The aim is to find, among 11 crystals that contain germanium, a crystal with a minimum direct gap of 3.0 eV, to within 0.1 eV. Each candidate is calculated in turn with PBE in VASP 6.6.1. Known mean nearest-neighbour distances from earlier calculations, one per candidate:

```
candidate    structure  mean nearest-neighbour distance (Å)
ZnGeO2          Cmc2_1                                1.911
Ge3C5            P-43m                                1.787
Zn4GeO5            R3m                                2.017
TiGeSn2O8         Cmm2                                1.969
Sc2ZrGeO7       Cmc2_1                                1.955
HfGeTe4         Cmc2_1                                2.761
GeSnO4             I-4                                1.804
GePSe3          P2_1/c                                2.302
HfZn2GeO6           R3                                1.958
Ge3SnO8           C2/m                                1.924
Zr3SiGe2O12         P2                                1.778
```

Within crystals that contain germanium, earlier results link a larger mean nearest-neighbour distance to a smaller minimum direct gap in most cases. I let this steer the search.

The search begins with GePSe3, with a minimum direct gap of 1.5 eV. The result is below the target. Next is Ge3SnO8, whose mean nearest-neighbour distance is smaller at 1.924 Å. It gives 0.9 eV. Against the rule of thumb, Ge3SnO8 moved the value away from the target. The mean nearest-neighbour distance does not decide everything. Since the value falls short, I move to a smaller mean nearest-neighbour distance and choose Zr3SiGe2O12 (1.778 Å). The result is 4.6 eV. The linear estimate from the last two runs is a mean nearest-neighbour distance near 1.841 Å. The closest remaining candidate is GeSnO4, at 1.804 Å. It gives 2.9 eV. The result is close enough to 3.0 eV. I take this crystal as the answer.